Finding the strain along a shortest lattice vector under uniaxial stress that gives Bi2Te2S (single layer) a chosen effective hole mass

The target is an effective hole mass of 0.255 mₑ for Bi2Te2S (single layer), within 0.005 mₑ, and the variable to adjust is the strain along a shortest lattice vector under uniaxial stress. Each run was a calculation with PBE in VASP. In practice, runs were possible at the following settings and no others: 0, +1.2, +2.4 and +3.6 %.

The first run, at 0 %, gives 0.358 mₑ. The first run used the setting at one end of the available range, and the value it gave was too high. This meant that only the settings on one side of it were left to try, so the next run used +2.4 %, which gave 0.269 mₑ. The value moved towards the target without reaching it, so +3.6 % was tried next and gives 0.254 mₑ. The result is within the tolerance of the target, so the search finished after three runs. An interpolation between the runs suggests that exactly 0.255 mₑ corresponds to about +3.52 %.